Which of 14 crystals that contain carbon has a minimum direct gap of 3.655 eV, within 0.200 eV, is determined by calculating the minimum direct gap for one candidate at a time with MS2 in VASP 6.6.1.

Values of mean nearest-neighbour distance from earlier calculations are available for all candidates. They are given below.

```
candidate          mean nearest-neighbour distance (Å)
Rb2PtC2 (P-3m1)                                 2.1685
Zr3Si5C8 (P-4)                                  1.9521
ZrC (zinc blende)                               2.1973
SnC (zinc blende)                               2.1825
CaAs2C (R-3m)                                   2.0836
CaP2C (R-3m)                                    1.9681
SiC (P6_3mc)                                    1.8824
SiC (zinc blende)                               1.8845
Cs2PtC2 (P-3m1)                                 2.2316
TiC (zinc blende)                               2.0434
Si5GeSnC5 (R3)                                  1.9438
CaCN2 (R-3m)                                    1.5380
CsLuC2O6 (C2/c)                                 1.5461
HfC (zinc blende)                               2.1657
```

The choice is guided by earlier results for crystals that contain carbon, in which a larger mean nearest-neighbour distance mostly came with a smaller minimum direct gap.

1. The search starts with Rb2PtC2, which gives 1.102 eV.
2. As the last value lies below the target, SiC (P6_3mc), with a smaller mean nearest-neighbour distance of 1.8824 Å, follows. It yields 3.683 eV.

This crystal is therefore the one sought, and the search ends after two runs.